The share of Sn replaced by Ge that gives YMn6Sn6 (P6/mmm) a chosen mean nearest-neighbour distance

The target is a mean nearest-neighbour distance of 2.625 Å for YMn6Sn6 (P6/mmm), within 0.010 Å. The setting to vary is share of Sn replaced by Ge. Each run uses MACE-MPA-0 in MACE 0.3.16. The settings at which a calculation may be performed are restricted to 0, 16.7, 66.7, 83.3 and 100 %.

The first run is at 100 %. It gives 2.557 Å.

An end setting was tried first, and the value was too low. The remaining settings all lie on one side of it. Next comes 83.3 %, which gives 2.593 Å.

The last two runs give a straight line. That line hits the target at roughly 68 %. So the next run is at 66.7 %. It yields 2.662 Å.

The search ends without a match. 66.7 % and 83.3 % are neighbouring settings. Their results bracket 2.625 Å. Both miss the tolerance. 83.3 % comes closest, with 2.593 Å. Linear interpolation puts the target at about 76 %.